**Setting the biaxial strain in the (010) plane to obtain a given volume per atom for MnCo4W3P4 (Pm)**

Calculations with PBEsol in Quantum ESPRESSO 7.5 locate the biaxial strain in the (010) plane at which the volume per atom of MnCo4W3P4 (Pm) comes to 11.54 Å³, accepting a deviation of 0.02 Å³. We compute this quantity only at -1.6, -0.8, 0, +0.8 and +1.6 %.

Starting at +0.8 %, we obtain a value of 11.69 Å³. Because stretching a crystal usually gives it more volume and the present value is too high, we choose -0.8 % as the next setting. It gives 11.54 Å³. This run satisfies the tolerance and completes the search.